**GaIn3Pt2 (P-4m2): finding the pressure that gives a wanted mean nearest-neighbour distance**

The question is which pressure gives GaIn3Pt2 (P-4m2) a mean nearest-neighbour distance of 2.7331 Å, within 0.0020 Å. It was answered by calculations with PBE in VASP. Calculations are available only at the following settings: 0, 1.5, 3 and 4.5 GPa.

The search begins at 4.5 GPa, which gives 2.7075 Å. The value so far is too low. Since pressure usually brings the atoms closer together, the next setting to try is 1.5 GPa, which gives 2.7324 Å. That meets the target within the tolerance, which ends the search after two runs.